Target: a formation energy of −0.501 eV/atom, within 0.040 eV/atom. Candidates: 15 crystals that contain aluminium. Each is calculated with PET-MAD-S 1.6+D3(BJ) in UPET 0.3.1, one at a time. For each candidate, the mean nearest-neighbour distance from earlier calculations is shown in the table.

```
candidate              mean nearest-neighbour distance (Å)
Al2GaIn9Te3Se9 (P31m)                               2.6294
K2AlF5 (P4/mmm)                                     2.0413
AlB7P4N4 (Pmm2)                                     1.5898
Al2Ga2InSb5 (Cm)                                    2.6638
AlGaIn2As2P2 (Fmm2)                                 2.4437
ZnAlBiS4 (I-4)                                      2.3397
AlB2PN2 (Cm)                                        1.5802
AlSb (wurtzite)                                     2.6620
AlCuSeS (Cc)                                        2.2921
AlIn3Sb2P2 (C2)                                     2.5513
Al4AsP3 (Amm2)                                      2.3706
ScAlInN3 (I4mm)                                     2.0671
AlGaSbAs (R3m)                                      2.4999
Al8Te3Se3S2 (Pm)                                    2.4415
Al4SbAs3 (P-43m)                                    2.4892
```

In earlier results for crystals that contain aluminium, mean nearest-neighbour distance and formation energy mostly rise together. We pick candidates with this in mind.

First candidate: AlGaSbAs. Result: −0.357 eV/atom. This is too high. A crystal with a smaller mean nearest-neighbour distance is next: Al8Te3Se3S2, with 2.4415 Å. It gives −0.699 eV/atom. To bring the value up, a crystal with a larger mean nearest-neighbour distance is chosen. This is Al4SbAs3 (2.4892 Å), which gives −0.472 eV/atom. This crystal matches the target. No further candidates are needed.